For MgGeAs2 (I-42d), I searched for the pressure that gives a mean nearest-neighbour distance of 2.456 Å within 0.002 Å, using Hartree-Fock in the unnamed code. The setting can only take the values 0, 1.5, 3 and 4.5 GPa.

At 0 GPa the result is 2.504 Å.

The last value is too high, and pressure usually brings the atoms closer together. The next setting is therefore 1.5 GPa, with a result of 2.487 Å.

From a linear estimate the target lies at about 4.2 GPa, so next is 4.5 GPa, the closest available. It gives 2.457 Å.

That is close enough to 2.456 Å to be within the tolerance, so no further runs are needed.